Matching a target change in volume per atom within a set of lanthanum-doped crystals

The task is to identify, among 9 lanthanum-doped crystals, a crystal whose change in volume per atom equals 1.964 % within 0.300 %. Calculations are performed with PBE in VASP 6.6.1 for one candidate at a time. The following table lists the distance to the site's neighbours of each candidate, as known from earlier calculations.

| candidate | crystal structure | defect | mean distance to neighbours (Å) |
|---|---|---|---|
| Y3ScO6 | R3 | La-doped, cell of 30 atoms | 2.45 |
| K | bcc | La-doped, cell of 32 atoms | 4.42 |
| ZrSiC2 | P3m1 | La-doped, cell of 32 atoms | 2.36 |
| CeB6 | Pm-3m | La-doped, cell of 28 atoms | 3.03 |
| YB6 | Pm-3m | La-doped, cell of 56 atoms | 3.02 |
| BiFeO3 | R3c | La-doped, cell of 30 atoms | 2.38 |
| Li | bcc | La-doped, cell of 54 atoms | 3.26 |
| MgZn2O3 | Cmc2_1 | La-doped, cell of 24 atoms | 2.27 |
| Sr3HfTi2O9 | P4/mmm | La-doped, cell of 30 atoms | 2.78 |

Since earlier results for lanthanum-doped crystals show a smaller change in volume per atom mostly accompanying a larger distance to the site's neighbours, this relation serves as a guide in the search.

As the first candidate we take La-doped BiFeO3. Its change in volume per atom comes out at 7.528 %.

The result is above the target, so we continue with La-doped Li, a candidate with a larger distance to the site's neighbours (3.26 Å), and obtain 1.873 %.

The crystal therefore matches the target within the tolerance and is the one the search was looking for.